This section determines the pressure for which MgGe2PbN4 (Cm) has a density of 6.59 g/cm³, with a tolerance of 0.03 g/cm³. The calculations were done with VASP 6.6.1 at the PBE level. Runs are limited to 0, 2.5, 5, 7.5 and 10 GPa.

The first run, at 7.5 GPa, gives 6.73 g/cm³. So far the value is too high. It is known that pressure raises the density. The next setting is therefore 2.5 GPa, which gives 6.42 g/cm³.

A straight line through the last two points meets the target at about 5.2 GPa, so the next run is at 5 GPa, the nearest available setting. It gives 6.58 g/cm³. This meets the target of 6.59 g/cm³ within the tolerance, and the search stops here.